The aim here is to find the pressure at which GaAlP2 (P-4m2) has a mean nearest-neighbour distance of 2.352 Å, give or take 0.002 Å. Each run uses r2SCAN in VASP. For this, the options are 0, 1.5, 3 and 4.5 GPa, with nothing outside that list.

We start at 0 GPa, which gives 2.365 Å.

The value so far is too high. Since pressure usually brings the atoms closer together, the next run uses 1.5 GPa, which gives 2.352 Å. This is close enough to 2.352 Å, and the search ends.